### Mean nearest-neighbour distance of Zn4Cu4AsP3 (P-43m) versus biaxial strain in the (001) plane: search for a target value

We search for the biaxial strain in the (001) plane that brings the mean nearest-neighbour distance of Zn4Cu4AsP3 (P-43m) to 2.4200 Å, within 0.0010 Å, using r2SCAN+rVV10 calculations in the unnamed plane-wave code. Runs can be made at -3, -1.5, 0, +1.5 and +3 % and at no other settings.

A first run at +1.5 % gives 2.4331 Å. Because stretching a crystal usually moves its atoms apart, a value that is too high points to the next setting, 0 %. It gives 2.4285 Å. The last two runs, joined by a straight line, point to about -2.8 %. The nearest setting, -3 %, gives 2.4132 Å. By linear estimate from the last two runs, the target lies at about -1.7 %. The run at -1.5 %, the nearest setting available, gives 2.4205 Å. With the target of 2.4200 Å met within tolerance, no further run is needed. The search took four runs.